Screening crystals that contain yttrium by band gap

Which of 8 crystals that contain yttrium has a band gap of 2.117 eV, within 0.100 eV? The band gap is calculated with OFR2 in VASP 6.6.1 for one candidate at a time. All structures used here had first been relaxed with PBEsol.

The candidates and their known mean atomic masses are as follows.

```
candidate  structure  mean atomic mass (u)
YAuSO            R3m                  83.5
LaLu2YO6      Pmn2_1                  67.4
YAuO2           R-3m                  79.5
Y2Au2SO3          Pm                  81.5
LuYO3           Pnma                  62.4
Y2Au2S3O          Pm                  85.5
Y4BiSbS4      P4/mmm                  81.5
YAuS2           R-3m                  87.5
```

The choice of candidates rests on earlier results for crystals that contain yttrium: in these, a higher mean atomic mass usually comes with a smaller band gap. YAuSO is taken first, with a result of 1.551 eV. The value falls short of the target, so the search moves to a lower mean atomic mass, taking YAuO2 (79.5 u). Its result is 2.730 eV. Since the value is too high, Y2Au2SO3 is chosen next for its higher mean atomic mass of 81.5 u. It yields 2.101 eV. This crystal is therefore the one sought, and the search ends.